For NiRuSi4 (R-3m), the volume per atom should reach 13.716 Å³, within 0.040 Å³. The task is to find the pressure at which this happens. Each run is a PBEsol calculation in GPAW 26.7.0. The calculations can only be done at 0, 3, 6 and 12 GPa.

The first calculation is at 0 GPa. The result is 13.969 Å³. So far the result is too high. Since pressure lowers the volume per atom, the next setting should be 6 GPa. The run with 6 GPa gives 13.505 Å³. A linear estimate from the last two runs puts the target near 3.3 GPa. The closest setting I can use is 3 GPa. The result there is 13.725 Å³. This result is within the tolerance of the target. The search ends here.